# Tuning the minimum direct gap of Sr2HfTiO6 (P4/mmm) by pressure

The aim here is to find the pressure at which the minimum direct gap of Sr2HfTiO6 (P4/mmm) reaches 2.673 eV, within 0.009 eV. The calculations use RPBE in GPAW 26.7.0. The geometries were not relaxed in this step, but earlier with PBEsol. The settings available for the runs were 0, 3, 6, 9 and 12 GPa, and no others.

We start at 6 GPa, which gives 2.740 eV. Since the value is too high and one run leaves the direction open, we add a run at 3 GPa, giving 2.700 eV. A linear estimate from the last two runs puts the target near 1.0 GPa, so we run at 0 GPa, the closest setting available, and get 2.656 eV. Between the neighbouring settings 0 GPa and 3 GPa, the result passes from one side of 2.673 eV to the other, yet neither value is within the tolerance. We therefore keep 0 GPa, which gives 2.656 eV. A straight line through the two results suggests that the target would be met at about 1.2 GPa.